To identify the pressure giving a mean nearest-neighbour distance of 2.7252 Å (tolerance 0.0009 Å) for Ir (fcc), we performed PBE calculations in VASP at several settings. Runs are available at 0, 2.5, 5 and 7.5 GPa and at no other settings.

A calculation at 0 GPa gives a value of 2.7380 Å. Given that pressure usually brings the atoms closer together, and that the value found so far is too high, the search continues at 2.5 GPa. The result there is 2.7317 Å. The last two values, joined by a straight line, point to about 5.1 GPa. Since 5 GPa is the closest available setting, it was used next and gives 2.7255 Å. As this falls within the tolerance, the search stops, having taken three runs in total.